Finding the biaxial strain in the (110) plane that gives TaC (rock salt) a desired volume per atom

At which biaxial strain in the (110) plane does the volume per atom of TaC (rock salt) come to 11.09 Å³, within 0.01 Å³? We settle this by calculations with PET-OMat-S in UPET. Calculations are available only at the following settings: -1.5, -1, -0.5 and 0 %.

A first calculation at −1.5 % yields 11.02 Å³. The value so far is too low. Since stretching a crystal usually gives it more volume, the next setting to try is −0.5 %, which gives 11.16 Å³. Following a straight line through the previous two results leads to about −1.00 %, so the next run is at −1 %. It gives 11.09 Å³. This is within the tolerance, so the search ends here after three runs.